We search among 10 crystals that contain hydrogen for one whose maximum zone-centre phonon frequency without LO shift equals 1242.90 cm⁻¹ to within 90.00 cm⁻¹. Each candidate is calculated in turn, using SevenNet-0+D3(BJ) in SevenNet 0.13.0. Before the search begins, it helps to recall the mean nearest-neighbour distance of each candidate, which earlier calculations have already provided. These values are given in the following table.

| candidate | structure | mean nearest-neighbour distance (Å) |
|---|---|---|
| NaMgHI2 | P2/m | 2.594 |
| CuSiH12N2O6 | P-1 | 1.088 |
| CuPbH12N2O6 | P-1 | 1.111 |
| CaCdH4O4 | P2/m | 1.247 |
| NaMgHCl2 | P2/m | 2.318 |
| RbCdHCO3 | P-6m2 | 1.694 |
| K2CaH2I2 | P4/mmm | 2.803 |
| Sc2H3Br3 | R32 | 2.241 |
| NaMgHBr2 | P2/m | 2.445 |
| K2CaH2Br2 | P4/mmm | 2.720 |

For crystals that contain hydrogen, earlier results suggest that the mean nearest-neighbour distance and the maximum zone-centre phonon frequency without LO shift tend to move in opposite directions: a larger mean nearest-neighbour distance mostly comes with a lower maximum zone-centre phonon frequency without LO shift. This guides the choice of candidates.

Our first calculation is for RbCdHCO3, and it returns a maximum zone-centre phonon frequency without LO shift of 1547.59 cm⁻¹. Being above the target, the result points toward a larger mean nearest-neighbour distance, so we calculate NaMgHCl2 (2.318 Å) and find 1957.62 cm⁻¹. The calculation for NaMgHCl2 goes against the rule of thumb, since the result moved away from the target. Other factors besides the mean nearest-neighbour distance matter, but we continue the search. Because the last value is too high, the next candidate should have a larger mean nearest-neighbour distance. K2CaH2I2, at 2.803 Å, is chosen and yields 1034.21 cm⁻¹. From the last two points, a straight line reaches the target at a mean nearest-neighbour distance of about 2.693 Å. We therefore calculate K2CaH2Br2, whose mean nearest-neighbour distance of 2.720 Å is closest, and obtain 1226.82 cm⁻¹. With that, the search is over, since this crystal matches the target within the tolerance after four runs.